### Finding the strain along [0001] under uniaxial stress at which Sc2AlInN4 (R-3m) reaches a target mean nearest-neighbour distance

Here the strain along [0001] under uniaxial stress is varied until the mean nearest-neighbour distance of Sc2AlInN4 (R-3m) comes to 2.2061 Å, allowing 0.0009 Å either way. Each run is a PET-OMat-S calculation in UPET 0.3.1. The set of settings is fixed at -2, -1, 0, +1 and +2 %, and runs outside that set are not possible.

A first run at +2 % comes out at 2.2193 Å. Here it helps to recall that stretching a crystal usually moves its atoms apart. The value is currently too high, so the next run uses +1 % and gives 2.2144 Å.

Fitting a straight line to the last two runs gives roughly −0.7 %. Taking the nearest available setting, −1 %, the result is 2.2058 Å. That is within tolerance of the target, so the search stops here.